## Reaching a chosen onset of strong absorption in SnS (Cmcm) by adjusting the strain along [010] under uniaxial stress

This work finds, by r2SCAN+rVV10 calculations with VASP 6.6.1, the strain along [010] under uniaxial stress for which the onset of strong absorption of SnS (Cmcm) equals 1.41 eV to within 0.01 eV. Runs are available at -1.6, -0.8, 0, +0.8 and +1.6 % and at no intermediate values.

A first calculation at 0 % returns 1.45 eV.

This is too high, and one run does not indicate the direction, so a second run at +0.8 % follows. It gives 1.48 eV.

Linear estimation from the last two points suggests about -1.07 %, so -0.8 % is run next, yielding 1.43 eV.

The linear estimate from the last two runs is about -1.44 %. At -1.6 %, nearest to it, the result is 1.40 eV.

Agreement with the target of 1.41 eV is within the tolerance, which concludes the search after four runs.